The goal is a volume per atom of 25.87 Å³ for Si2GeSn (P3m1), within 0.07 Å³. We look for the biaxial strain in the (10-10) plane that gives it. The runs use PBE in GPAW 26.7.0. Nothing between the listed points is computed. The available settings are -1.2, 0, +1.2 and +2.4 %.

At 0 %, the first run gives 24.91 Å³.

Right now we are too low. From physics, stretching a crystal usually gives it more volume. So the next run should use +2.4 %. That run gives 25.83 Å³.

This is close enough to 25.87 Å³. We are done, after two runs.